The question here is which of 10 crystals that contain iron has a net spin moment per atom of 1.30 μB, within 0.05 μB. The net spin moment per atom is calculated for one candidate at a time with r2SCAN-L in VASP. Prior to the calculations reported here, each structure was relaxed with PBEsol. The table below lists the density of states near the Fermi level of each candidate, taken from earlier calculations.

```
candidate	structure	DOS within 0.2 eV of the Fermi level (states/eV per atom)
FeCo2Pd	P4/mmm	0.8
Sr2FePbO6	I4/m	0.2
FeCoPdPt	Pmmm	0.5
Fe2Ir7	P-31m	1.1
FeCo2Ni	P4/mmm	0.8
Ca2FePbO6	I4/m	0.2
Ga2Fe4Co	R-3m	0.7
Ba2FePbO6	Fm-3m	0.1
In2Fe4Co	R-3m	0.6
FeCo2Pt	P4/mmm	0.8
```

Earlier results for crystals that contain iron show that those with a higher density of states near the Fermi level mostly have a larger net spin moment per atom. This guides the choice among the candidates.

First, Ca2FePbO6 is calculated, giving a net spin moment per atom of 0.21 μB.

Too low a result points to a higher density of states near the Fermi level, and FeCo2Pd, at 0.8 states/eV per atom, is calculated next, yielding 1.63 μB.

Drawing a straight line through the last two results places the target near a density of states near the Fermi level of 0.7 states/eV per atom. The closest remaining candidate is Ga2Fe4Co, with 0.7 states/eV per atom, which yields 1.33 μB.

This crystal is therefore the one that was sought.